Using VASP with PBEsol, we search for the biaxial strain in the (001) plane at which the density of HfTiVN3 (I4mm) comes to 8.79 g/cm³ within 0.01 g/cm³. We can run calculations at -1, -0.5, 0, +0.5 and +1 %, and at no other settings.

Our first run is at -1 % and gives 9.07 g/cm³. It is well established that stretching a crystal usually lowers its density. With the current value too high, the sensible next choice is -0.5 %, and it yields 9.00 g/cm³. A linear estimate through the two most recent results points to about +1.00 %. At +1 %, the nearest setting available, we get 8.80 g/cm³. That is within the tolerance, so the search stops here.